For SrIn2S4 (Cccm), which share of In replaced by Al gives a density of 3.9 g/cm³, within 0.1 g/cm³? I find out by running PBE calculations in VASP. I can only run the calculations at 0, 25, 50, 75 and 100 %, so the answer must be picked from these settings.

Starting at 50 %, I obtain 3.3 g/cm³. The result falls short of the target, and a single run gives no direction. I therefore try 0 %, which yields 3.9 g/cm³. Close enough: the search finishes here, after two runs in total.